### What share of Sr replaced by Ca gives Sr3V2O7 (I4/mmm) the lattice parameter a we are after

You wanted to know what share of Sr replaced by Ca brings the lattice parameter a of Sr3V2O7 (I4/mmm) to 3.762 Å, give or take 0.003 Å. I ran PBEsol calculations in the unnamed code to find out. Bear in mind that the only settings available for runs are 0, 33.3, 50, 83.3 and 100 %.

I started at 0 %, which gave 3.794 Å. The first run used a setting at one end of the range, and its result was too high. That leaves only the settings on one side, so I tried 33.3 % next, which gave 3.772 Å. Drawing a straight line through the last two results gives about 48 % for the target. The closest setting I could use was 50 %, and there the result was 3.762 Å. That falls within the tolerance, so no further runs were needed.